Setting the pressure of P (bcc) by variation of volume per atom

The aim is to find the volume per atom that brings the pressure of P (bcc) to 8.6 GPa, within a tolerance of 1.0 GPa. The calculations are carried out with r2SCAN+D3(BJ) in VASP. Only the settings 12.289, 12.847, 13.406, 13.458, 13.964 and 14.523 Å³ were available for the calculations.

The series began at 13.964 Å³, with a result of −0.2 GPa. The present result is too low, and because a smaller volume means a higher pressure, the appropriate side of the range is clear. The next run, at 12.847 Å³, returned 9.0 GPa. The target is thus met within the tolerance, and the search concludes.